The aim is to find the biaxial strain in the (0001) plane at which Hf3P2S3 (P-62m) has a mean nearest-neighbour distance of 2.573 Å, to within 0.001 Å. Calculations use PBE in GPAW. Only the settings -0.5, 0, +0.5 and +1 % can be used.

A first calculation at 0 % yields 2.568 Å. The current result is too low. It is known that stretching a crystal usually moves its atoms apart. This points to +0.5 %, which gives 2.575 Å. The results for 0 % and +0.5 % lie on either side of 2.573 Å. The two settings are neighbours, and both results miss the tolerance. +0.5 % is the closest, with 2.575 Å. A straight line between the results reaches the target at roughly +0.36 %.